For MgGeN2 (Pna2_1), the biaxial strain in the (001) plane is sought at which the minimum direct gap equals 2.807 eV within 0.008 eV. All runs use PBEsol+D3 in SIESTA 5.4.2. The data cover the settings -2.25, -1.5, -0.75 and 0 % and no others.

At -1.5 %, the starting point, the result is 2.837 eV. Since one run cannot show the direction, a second is made at -0.75 % after this high value. It returns 2.807 eV. The search is complete after two runs, since the result lies within the tolerance.